### Thickness of a film with (11-20) faces as a control parameter for the electron affinity of AlAgS2 (P3m1)

For AlAgS2 (P3m1), we look for the thickness of a film with (11-20) faces that gives an electron affinity of 4.320 eV, accepting a deviation of 0.020 eV. The runs are done with the unnamed code at the PBEsol level. No settings other than 5.2, 8.7, 12.2 and 15.7 Å can be used for a run.

The first run, at 8.7 Å, gives 4.413 eV. Too high. To learn the direction, we make a second run at 12.2 Å, which yields 4.324 eV. Since this value is within the tolerance, we stop here, after two runs.